In this part we want to find which of 14 crystals of space group Amm2 that contain phosphorus has a bulk modulus of 186.2 GPa, within 5.0 GPa. The bulk modulus is calculated for one candidate at a time with PET-OMAD-S in UPET.

Here are the formation energies of all the candidates, as found in earlier calculations.

<table>
<tr><th>candidate</th><th>formation energy (eV/atom)</th></tr>
<tr><td>Al2In2SbP3</td><td>−0.252</td></tr>
<tr><td>Al4Sb3P</td><td>−0.181</td></tr>
<tr><td>Ta3W3B2P2</td><td>−0.486</td></tr>
<tr><td>Al2Ga2Sb3P</td><td>−0.158</td></tr>
<tr><td>Al2In2SbAs2P</td><td>−0.231</td></tr>
<tr><td>Ga4Sb3P</td><td>−0.147</td></tr>
<tr><td>Ta2Nb3P5</td><td>−1.066</td></tr>
<tr><td>Al2Ga2P3N</td><td>−0.462</td></tr>
<tr><td>Al4BiP3</td><td>−0.314</td></tr>
<tr><td>Ta2AsP</td><td>−0.693</td></tr>
<tr><td>Al3GaSb3P</td><td>−0.155</td></tr>
<tr><td>K5PS4Cl2</td><td>−1.300</td></tr>
<tr><td>Al4P3N</td><td>−0.595</td></tr>
<tr><td>Al4AsP3</td><td>−0.530</td></tr>
</table>

Our choice was guided by earlier results for crystals of space group Amm2 that contain phosphorus, where those with a higher formation energy mostly have a lower bulk modulus.

For Ga4Sb3P, our first candidate, we get a bulk modulus of 54.0 GPa. That falls short of the target. Moving to a lower formation energy, we tried Ta2AsP at −0.693 eV/atom, which gives 182.3 GPa. That is close enough, so this is the one.